Among 14 crystals of space group Cm, a crystal with a minimum direct gap of 3.042 eV is sought, within a tolerance of 0.100 eV. Each candidate is calculated in turn, with PBE in VASP 6.6.1.

Earlier calculations provide the formation energy for every candidate, as given in the following table.

```
candidate,formation energy (eV/atom)
ZrHfPb2O6,-2.5469
Li2CuTeS3I,-0.5774
Ga8AsP7,-0.4097
Ag4GeCS6,-0.0196
ZnSnBi2O6,-1.3065
B8PN7,-0.8668
Lu2AlGaO6,-2.9186
LaYO3,-3.4832
CaZnO2,-2.1033
Ca2Mg4Bi3Sb,-0.5921
ScNb2AlO8,-2.9673
VGaSb4O10,-1.6393
Al2B2PN3,-0.7567
GeSnTe2,-0.1811
```

Previous results for crystals of space group Cm point to an opposing tendency, namely that a higher formation energy mostly accompanies a smaller minimum direct gap. This informs the choice.

Starting with GeSnTe2, the result was 0.471 eV. Too low. Following the rule of thumb, ZrHfPb2O6 was chosen next for its lower formation energy of -2.5469 eV/atom, and it gave 3.068 eV. This identifies the crystal in question, and no further candidates were examined.